I looked for the biaxial strain in the (001) plane that brings the mean nearest-neighbour distance of Rb2PtS2 (Immm) to 2.7943 Å, within 0.0050 Å, using PBE in GPAW and trying one setting after another. Runs are possible only at -3, -1.5, 0, +1.5 and +3 %, so that is the set of settings to choose from.

My starting point was 0 %, and the result there was 2.8093 Å. Since the value was too high and stretching a crystal usually moves its atoms apart, the sensible next step was -3 %. It gave 2.7627 Å.

The last two runs, joined by a straight line, point to about -1.0 %. I ran the nearest setting available, -1.5 %, which came out at 2.7849 Å. The search ended without a match. The target of 2.7943 Å lies between the results for the neighbouring settings -1.5 % and 0 %, but neither comes within the tolerance. -1.5 % is the closer one, giving 2.7849 Å. Interpolating linearly between the two, the target would be reached at about -0.9 %.